**Search over share of Cl replaced by Br for a set mean nearest-neighbour distance of ZrCl4 (P2/c)**

The question is which share of Cl replaced by Br brings the mean nearest-neighbour distance of ZrCl4 (P2/c) to 2.483 Å, within 0.008 Å. Calculations with PET-MAD-S 1.6+D3(BJ) in UPET answer it. The set of possible settings is limited to 0, 37.5, 62.5, 87.5 and 100 %.

The search starts at 0 %. The result is 2.395 Å. The first setting lay at the edge of the range. The resulting value was too low. The search could only continue in one direction. It continued with 37.5 %. The value there is 2.442 Å. A straight line through the last two runs reaches the target near 70 %. The nearest available setting is 62.5 %. It gives 2.488 Å. This meets the target of 2.483 Å within the tolerance. The search stops after three runs.